This search asks at which biaxial strain in the (0001) plane the band gap of K5CuSb2 (R-3m) reaches 1.05 eV, within 0.01 eV. vdW-DF-cx calculations in VASP 6.6.1 answer it. The calculations start from structures already relaxed with PBEsol. Runs exist only at the following settings: -2.4, -1.2, 0, +1.2 and +2.4 %.

Starting at -2.4 %, the calculation gives 1.12 eV. A value that is too high at the outermost setting leaves only one direction open. The search therefore tries 0 % next and obtains 0.98 eV.

A straight line through the last two runs reaches the target at about -1.2 %. The nearest available setting is -1.2 %, which gives 1.05 eV. This value falls within the tolerance of the target, so the search ends here after three runs.